Task: find which of 9 crystals of space group Pmmn has a formation energy of −0.4150 eV/atom, within 0.1000 eV/atom. The formation energy is calculated for one candidate at a time, with SevenNet-l3i5 in SevenNet 0.13.0. Earlier calculations give the mean nearest-neighbour distance of each candidate:

| candidate | mean nearest-neighbour distance (Å) |
|---|---|
| TaNbC2 | 2.2348 |
| Ca2Mg2OF6 | 2.1019 |
| Ta2O5 | 1.9294 |
| BaSrCuO3 | 2.1774 |
| Ta3CuO8 | 1.8929 |
| CoNiSi4 | 2.3070 |
| FeNi3 | 2.4745 |
| NaTa3O8 | 1.9179 |
| Ag3Sn | 2.9809 |

Earlier results on crystals of space group Pmmn are used here. In that group, the formation energy is mostly higher where the mean nearest-neighbour distance is larger.

Run 1 is NaTa3O8. The formation energy comes out at −2.7440 eV/atom.

Too low. Next is a crystal with a larger mean nearest-neighbour distance: FeNi3, at 2.4745 Å. It gives −0.0921 eV/atom.

The last two results, on a straight line, point to a mean nearest-neighbour distance of about 2.4067 Å. CoNiSi4 (2.3070 Å) is nearest and gives −0.4498 eV/atom.

This is the crystal in question, and the search is done.